For MgZnSeS (R3m), the task is to tune the biaxial strain in the (10-10) plane until the mean nearest-neighbour distance is 2.3962 Å, within 0.0010 Å. Each setting is calculated with PBEsol in VASP. The calculations can be done at -2, -1, 0, +1 and +2 % and at no other settings.

Our first calculation was done at −1 %. It gives 2.3749 Å.

Our current value was too low. Physics helps here: stretching a crystal usually moves its atoms apart. That fixes the side of the next setting, 0 %, and the run there gave 2.3836 Å.

A straight line through the last two runs reaches the target at about +1.4 %. The nearest setting available is +1 %, and it gives 2.3899 Å.

The last two runs define a straight line that crosses the target at about +2.0 %. At +2 %, the closest setting we can use, the result is 2.3968 Å.

That meets the target of 2.3962 Å within the tolerance, which ends the search after four runs.